**Tuning the change in volume per atom of AlBSbP (P3m1) by pressure**

At which pressure does AlBSbP (P3m1) reach a change in volume per atom of -7.725 %, within 0.300 %? We answer this with PBEsol+D3(BJ) calculations in SIESTA. Runs can only be done at 3, 6, 9 and 12 GPa.

We start at 6 GPa and obtain -5.550 %. The value is above the target. With only one point, the direction is unclear, so we try 9 GPa and get -7.804 %. Since this falls within the tolerance, no further run is needed.